**Search for a wanted electron affinity among films with (010) faces that contain sulfur**

This memo describes a search among 11 films with (010) faces that contain sulfur for a crystal whose electron affinity is 4.687 eV, within 0.080 eV. Each candidate is calculated in turn with PBEsol in GPAW.

For each candidate, the band gap has been calculated before. These values are collected in the table below.

```
candidate,crystal structure,film,band gap (eV)
GaCuSeS(010),Cc,3.8 Å,2.0
Ag2GeS3(010),Cmc2_1,10.4 Å,0.9
ZnPbS2(010),Cm,3.7 Å,2.5
Ga2SeS2(010),Cc,6.6 Å,1.9
Cd4Te2SeS(010),Cm,8.8 Å,1.4
Ga2S3(010),Cc,6.4 Å,2.0
Pb5SeS4(010),Immm,5.9 Å,1.3
PdSeS(010),P2_12_12_1,8.6 Å,0.1
BaCSNCl(010),P2_1/m,9.2 Å,4.0
Ge3Sn2Te3S2(010),Cm,8.3 Å,0.7
Mg2SnS3(010),Immm,11.0 Å,1.7
```

Since earlier results for films with (010) faces that contain sulfur mostly pair a larger band gap with a smaller electron affinity, the band gap of each candidate serves as a guide to its electron affinity.

The first candidate is ZnPbS2(010), and its electron affinity comes out at 3.031 eV.

Since the value is too low, the next choice is Ge3Sn2Te3S2(010), with a smaller band gap of 0.7 eV. The result is 3.965 eV.

The result is below the target. We therefore move to a crystal with a smaller band gap, namely PdSeS(010) (0.1 eV), which gives 4.694 eV.

With 4.694 eV, PdSeS(010) meets the target of 4.687 eV. This took three runs.